Which of 11 titanium vacancies has a defect formation energy of 4.35 eV, within 0.40 eV? The candidates were calculated one at a time with PBE in VASP to answer this.

The table below lists the outward shift of the neighbours of each candidate, as known from earlier calculations.

```json
[
  {"candidate": "TiNb2CN2", "crystal structure": "P-3m1", "defect": "Ti vacancy, cell of 23 atoms", "mean outward shift of neighbours (Å)": 0.085},
  {"candidate": "HfTi2Si3C6", "crystal structure": "P31m", "defect": "Ti vacancy, cell of 35 atoms", "mean outward shift of neighbours (Å)": 0.002},
  {"candidate": "TiMoN2", "crystal structure": "P-6m2", "defect": "Ti vacancy, cell of 35 atoms", "mean outward shift of neighbours (Å)": 0.084},
  {"candidate": "Ti3NbCN3", "crystal structure": "R3m", "defect": "Ti vacancy (site 1 of 3), cell of 31 atoms", "mean outward shift of neighbours (Å)": 0.077},
  {"candidate": "HfTiSi4", "crystal structure": "Amm2", "defect": "Ti vacancy, cell of 29 atoms", "mean outward shift of neighbours (Å)": -0.094},
  {"candidate": "ScTiN2", "crystal structure": "Pmmn", "defect": "Ti vacancy, cell of 31 atoms", "mean outward shift of neighbours (Å)": 0.111},
  {"candidate": "Ba2TiNbO6", "crystal structure": "P4/mmm", "defect": "Ti vacancy, cell of 39 atoms", "mean outward shift of neighbours (Å)": 0.235},
  {"candidate": "SrTi2PbO6", "crystal structure": "Pmm2", "defect": "Ti vacancy, cell of 29 atoms", "mean outward shift of neighbours (Å)": 0.275},
  {"candidate": "Sr2TiO4", "crystal structure": "Fmmm", "defect": "Ti vacancy, −2% biaxial strain in the (110) plane, cell of 34 atoms", "mean outward shift of neighbours (Å)": 0.122},
  {"candidate": "TiTaNi4", "crystal structure": "F-43m", "defect": "Ti vacancy, cell of 23 atoms", "mean outward shift of neighbours (Å)": -0.050},
  {"candidate": "HfTi2N3", "crystal structure": "P-3m1", "defect": "Ti vacancy, cell of 23 atoms", "mean outward shift of neighbours (Å)": 0.077}
]
```

The choice of candidates was guided by a trend seen earlier for titanium vacancies: where the outward shift of the neighbours is larger, the defect formation energy is mostly higher as well.

For the Ti vacancy in TiNb2CN2, the first candidate, the calculated defect formation energy is 2.75 eV. The value is too low, which points to a crystal with a larger outward shift of the neighbours, and the Ti vacancy in Sr2TiO4, whose outward shift of the neighbours is 0.122 Å, yields 14.42 eV. The value is too high, which points to a crystal with a smaller outward shift of the neighbours, and the Ti vacancy in ScTiN2, whose outward shift of the neighbours is 0.111 Å, yields 4.36 eV. That matches 4.35 eV within the tolerance, so this crystal is the one being looked for.